**Strain along [001] under uniaxial stress as a control parameter for the density of LuVO4 (I4_1/amd)**

For LuVO4 (I4_1/amd), we look for the strain along [001] under uniaxial stress that gives a density of 6.127 g/cm³, accepting a deviation of 0.007 g/cm³. The runs are done with UPET 0.3.1 at the PET-OMat-S level. Each run must use one of the settings 0, +1.5, +3 and +4.5 %. Other settings are not available.

We begin with 0 %, which yields 6.147 g/cm³. Known from physics: stretching a crystal usually lowers its density. With the current value too high, the search moves to +1.5 % and obtains 6.110 g/cm³. The target of 6.127 g/cm³ is enclosed by the results for 0 % and +1.5 %, two neighbouring settings, but the tolerance is met by neither. The nearer result belongs to +1.5 % and is 6.110 g/cm³. If one joins the two results by a straight line, it crosses the target at about +0.8 %.